Sought: the biaxial strain in the (001) plane at which the density of ScAlO3 (C2/m) reaches 3.70 g/cm³, within 0.01 g/cm³. This is answered by calculations with rigid-ion Morse in LAMMPS. Calculations are possible at -1.6, -0.8, 0, +0.8 and +1.6 % and at no other setting.

The first run is made at 0 %. Result: 3.66 g/cm³. The value so far is too low. Since stretching a crystal usually lowers its density, −0.8 % was run next. It gave 3.69 g/cm³. This is within the tolerance of the target, and the search ends.